Among 8 crystals that contain thallium, we looked for one with a density of 7.33 g/cm³, within 0.10 g/cm³. The density was calculated with PBE+D3(BJ) in VASP, candidate by candidate. For each candidate, the mean atomic mass was known in advance. The table gives it.

```
candidate          structure  mean atomic mass (u)
GaTlS2                 P-6m2                 84.56
CsTlBr3     cubic perovskite                115.40
InTlTe3                  R3m                140.40
CsTlCl3     cubic perovskite                 88.73
GaTlTeSe               P-3m1                120.17
Ga2Tl2SeS3              P3m1                 90.42
Tl2O                    R-3m                141.59
InTlS3                   R3m                 83.08
```

Among crystals that contain thallium, a higher mean atomic mass had mostly gone with a higher density in earlier results. We used this to choose.

The first candidate was Tl2O. Its density came out as 10.20 g/cm³.

Above the target. A crystal with a lower mean atomic mass was needed. We took CsTlBr3 (115.40 u), which gave 4.94 g/cm³.

This was too low. We picked InTlTe3, with a higher mean atomic mass of 140.40 u. The result was 7.64 g/cm³.

Too high. The next candidate needed a lower mean atomic mass. GaTlTeSe had 120.17 u and gave 6.70 g/cm³.

The search ended without a match. The results so far and the search rule put the wanted mean atomic mass between 120.17 u and 140.40 u. No untried candidate lay in that range. The closest result was that of InTlTe3, at 7.64 g/cm³.